Target: an electron–phonon coupling constant of 0.568, within 0.020. Candidates: 10 crystals that contain titanium. Each is calculated in turn with r2SCAN in the unnamed plane-wave code. The table below gives the Drude plasma energy of every candidate. These values come from earlier calculations.

| candidate | structure | Drude plasma energy (eV) |
|---|---|---|
| TiAl2Ag | P4/mmm | 4.533 |
| Ti2SiN | R3m | 4.812 |
| TiAlIrW | F-43m | 4.872 |
| TiNbN2 | Pmm2 | 3.853 |
| Ti2CN | P-6m2 | 4.304 |
| TiAlNiCu | F-43m | 3.307 |
| HfTiN2 | P4/mmm | 7.904 |
| Ti2VC3 | Immm | 4.722 |
| TiMoSi | Fmmm | 3.578 |
| Ti2AlC | R-3m | 3.751 |

The choice follows a trend seen in earlier results for crystals that contain titanium. There, a higher Drude plasma energy mostly means a larger electron–phonon coupling constant. Run 1 is TiAlNiCu. Its electron–phonon coupling constant comes out as 0.301. The result is below the target. Ti2VC3 has a higher Drude plasma energy (4.722 eV) and is tried next. It gives 0.558. This crystal meets the target. Done.